At which biaxial strain in the (0001) plane does the density of Nb2TeSeS2 (R3m) reach 6.25 g/cm³, within 0.02 g/cm³? We answer this with calculations using PBE+D3(BJ) in VASP. The available settings are -1.5, -0.75, 0, +0.75 and +1.5 %. Values between them cannot be run.

The first setting tried is 0 %, which gives 6.08 g/cm³. At this point the result is too low. It is known that stretching a crystal usually lowers its density. Applying this, the next setting is −0.75 %, and the run gives 6.17 g/cm³.

A linear estimate from the last two runs puts the target near −1.42 %. We use the closest available setting, −1.5 %. It gives 6.25 g/cm³. This is within the tolerance, so the search ends.